We have 8 crystals of space group Pm-3m that contain nitrogen and want the one whose shear modulus is 52.9 GPa, within 3.0 GPa. Each candidate gets its own PET-OMat-S calculation in UPET, one after another.

Here is the formation energy for each candidate, taken from earlier calculations:

| candidate | formation energy (eV/atom) |
|---|---|
| TlMo3N | 0.11 |
| Hf3TiN4 | -1.79 |
| TiCr3N4 | -0.78 |
| Y4PN3 | -1.47 |
| HgIr3N | 0.72 |
| GaCd3N | 0.45 |
| V3CdN | -0.40 |
| Mg3H3N | -0.46 |

What guides the choice is a trend in earlier results for crystals of space group Pm-3m that contain nitrogen: where the formation energy is higher, the shear modulus is mostly lower.

Our first pick is HgIr3N. It comes out at 42.9 GPa.

Since that is too low, GaCd3N, with a lower formation energy of 0.45 eV/atom, is next. Result: 9.5 GPa.

The rule of thumb let us down with GaCd3N, whose result moved away from the target. The formation energy is only part of the picture, and we continue. Since that is too low, Mg3H3N, with a lower formation energy of -0.46 eV/atom, is next. Result: 66.3 GPa.

A straight line through the last two results puts the target at a formation energy of about -0.25 eV/atom. Among the candidates left, V3CdN comes nearest with -0.40 eV/atom, and it gives 50.9 GPa.

So the search stops here, since this crystal is the one we were after, found after four runs.